Which of the crystals of three elements has the wanted band gap

Among 9 crystals of three elements, we look for one with a band gap of 1.64 eV, within 0.20 eV. Each candidate is calculated in turn with LAK in VASP 6.6.1. A relaxation with PBE preceded these calculations and fixed the structures.

For every candidate, the mean atomic mass is known in advance:

```
candidate   structure  mean atomic mass (u)
Ca2PbF6         P-3m1                 44.59
PdPBr      P2_12_12_1                 72.43
W2MoSi6          C2/m                 70.24
Ti4WC5           R-3m                 43.54
Sr4P2O         I4/mmm                 61.20
HfTi2O6            C2                 41.14
ZrTaC2           P2/m                 74.05
TaNb2N3          Cmcm                 68.13
CaTiO3         I4/mcm                 27.19
```

Previous work on crystals of three elements shows that their mean atomic masses and band gaps mostly move in opposite directions, which guides the selection.

The calculation for PdPBr, the first candidate, gives 0.28 eV.

Since the value falls short of the target, Sr4P2O follows, with a lower mean atomic mass of 61.20 u. It yields 1.75 eV.

This result lies within the tolerance, which identifies the crystal being searched for.